## Selection by formation energy among crystals of space group P3m1

WC calculations in GPAW, one candidate at a time, seek a formation energy of −0.62 eV/atom (within 0.04 eV/atom) among 11 crystals of space group P3m1. Known mean atomic mass of the candidates:

```
candidate   mean atomic mass (u)
TiTaC                      80.28
RuPbAsP                   103.54
ScAlGa2N4                  33.43
SiSn                       73.40
ZnBeS2                     34.63
AlGa2Sb2As                 80.81
CdZnS2                     60.48
Cd2Hg2SeS3                100.14
MgCdS2                     50.21
GaInN2                     53.14
InSiCN                     42.23
```

Earlier results for crystals of space group P3m1 show that a higher mean atomic mass mostly goes with a higher formation energy. This guides the choice among the candidates.

Starting with MgCdS2 gives −1.04 eV/atom. Since the value is too low, the search moves to a higher mean atomic mass: TiTaC (80.28 u), giving −0.64 eV/atom. This crystal meets the target −0.62 eV/atom within the tolerance and ends the search after two runs.